The target is a minimum direct gap of 1.03 eV for ScBiSb2Te4Se2 (single layer), within 0.01 eV. I varied the strain along a shortest lattice vector under uniaxial stress and calculated each setting with PBE in GPAW with local orbitals. At the moment the only settings I can compute are -1.5, 0, +1.5 and +3 %.

The first run, at 0 %, gives 1.08 eV.

That lies above the target. A second run at +1.5 % was needed to find the direction. It gives 1.11 eV.

Drawing a straight line through the last two points puts the target near -2.5 %. The nearest setting I can use is -1.5 %. It gives 1.03 eV.

That is close enough to the target of 1.03 eV, and I stopped there.

The table below lists every run in the order it was done.

<table>
<tr><th>strain (%)</th><th>minimum direct gap (eV)</th></tr>
<tr><td>0</td><td>1.08</td></tr>
<tr><td>1.5</td><td>1.11</td></tr>
<tr><td>-1.5</td><td>1.03</td></tr>
</table>